Among 10 crystals of space group Cm that contain phosphorus, the aim is to find a crystal with a band gap of 0.30 eV, within 0.06 eV. Each candidate is calculated in turn, using PBE in GPAW.

Already known for every candidate, the mean atomic mass is given in the following table.

```
candidate    mean atomic mass (u)
AlIn3P2N2                   57.68
Nb2AsP                      72.93
Al4SbP3                     40.33
Li3PSe3S                    40.10
AlInB6Sb4P4                 51.10
Li2P2Te3S3                  55.48
Mn2PI                       66.94
Y2In3BP6                    59.91
Al2SbP                      51.67
AlGaInP3                    50.74
```

The choice is guided by earlier results for crystals of space group Cm that contain phosphorus, where the band gap is mostly smaller when the mean atomic mass is higher.

The first candidate is Al4SbP3, whose band gap comes out as 0.76 eV. Since the result lies above the target, a crystal with a higher mean atomic mass is taken next: AlGaInP3, at 50.74 u, which gives 1.50 eV. Contrary to the rule of thumb, AlGaInP3 lands further from the target, so the mean atomic mass cannot be the only factor. The search goes on. With the last result too high, Mn2PI is chosen next for its higher mean atomic mass of 66.94 u. Its calculation gives 0.00 eV. The linear estimate from the last two results is a mean atomic mass of about 63.70 u. Among those left, Y2In3BP6 lies closest (59.91 u) and gives 0.31 eV. This crystal satisfies the target within the tolerance, which ends the search after four runs.